At what biaxial strain in the (100) plane does the density of NbRu2Mo (P4/mmm) come to 10.857 g/cm³, within 0.010 g/cm³? Calculations with PBEsol in CP2K answer this. Values exist only at -0.75, 0, +0.75 and +1.5 %, with no intermediate settings.

The search starts at -0.75 %, with 10.936 g/cm³. With the current value too high, the search moves to +0.75 %, because stretching a crystal usually lowers its density. This setting gives 10.767 g/cm³. A linear estimate places the target at about -0.05 %. The run at the nearest setting, 0 %, yields 10.851 g/cm³. This is within the tolerance of the target, and the search ends.